This search determines the biaxial strain in the (001) plane that brings the density of Sr2CuO3 (Immm) to 5.386 g/cm³ (tolerance 0.009 g/cm³). Each run is a PET-OMat-S calculation in UPET 0.3.1. Runs are available only at -2.4, -1.6, -0.8 and 0 %.

Run 1 at -1.6 %: 5.449 g/cm³. The current value is too high, and stretching a crystal usually lowers its density. This points to 0 % as the next setting. It gives 5.333 g/cm³. The last two results, joined by a straight line, point to about -0.73 %. We run the nearest available setting, -0.8 %, and obtain 5.391 g/cm³. The value falls inside the tolerance, and the search ends here.